We look for the pressure that brings the effective electron mass of ZrTi2GeO8 (Cm) to 1.082 mₑ, allowing a deviation of 0.005 mₑ. Each run uses PBEsol in VASP. Keep in mind that the crystal can be computed at 0, 2.5, 5 and 10 GPa only.

A first run is made at 0 GPa, and it gives 1.095 mₑ.

Next comes 2.5 GPa, which gives 1.072 mₑ. It is chosen because the first run, made at the extreme setting, gave a value that was too high, so only settings on the opposite side are left to try.

The search ends without a match. The results for 0 GPa and 2.5 GPa, which sit next to each other among the available settings, lie on either side of 1.082 mₑ, and neither is within the tolerance. The best of them is 2.5 GPa with 1.072 mₑ. A straight line between them meets the target near 1.4 GPa.